Target: an elastic constant C11 of 401.6 GPa, within 10.0 GPa. The candidates are 15 crystals that contain scandium. Their elastic constant C11 is calculated one by one with MACE-MPA-0 in MACE 0.3.16.

The formation energy of every candidate is known from earlier calculations. It is listed below.

| candidate | formation energy (eV/atom) |
|---|---|
| ScAl3O6 (R3) | −3.25 |
| LuScIn2O6 (P-3m1) | −2.65 |
| Sc3AlO6 (R3) | −3.51 |
| ScBS3 (I-4m2) | −0.94 |
| LaScAl2O6 (P4/mmm) | −3.23 |
| ScBO3 (R-3c) | −3.18 |
| ScAl2 (cubic Laves) | −0.49 |
| Sc4C3N (Pm-3m) | −0.59 |
| ScN (rock salt) | −1.96 |
| ScZr3Al12 (P4mm) | −0.46 |
| ScCo4Si (P-6m2) | −0.35 |
| ScNi4N5 (P4/mmm) | 0.32 |
| Sc4AlN5 (I4/m) | −1.74 |
| Sc2AlCo (P4/mmm) | −0.42 |
| ScAgSi (P-62m) | −0.53 |

Earlier results for crystals that contain scandium show a trend. Those with a higher formation energy mostly have a lower elastic constant C11. This guides the choice. The rule applies only to crystals that contain scandium.

1. ScBO3 is calculated first. Its elastic constant C11 is 323.0 GPa.
2. The result is too low. Next comes ScAl3O6, with a lower formation energy of −3.25 eV/atom. Its value is 392.9 GPa.

This is the crystal sought. The search is complete.